You wanted to know what pressure brings the band gap of Ca2ZrTiO6 (P4/mmm) to 1.73 eV, give or take 0.01 eV. I ran PBE calculations in VASP 6.6.1 to find out. Bear in mind that the only settings available for runs are 0, 3, 6 and 9 GPa.

To begin with I did a run at 0 GPa and got 1.62 eV. The first run used a setting at one end of the range, and its result was too low. That leaves only the settings on one side, so I tried 6 GPa next, which gave 1.73 eV. That falls within the tolerance, so no further runs were needed.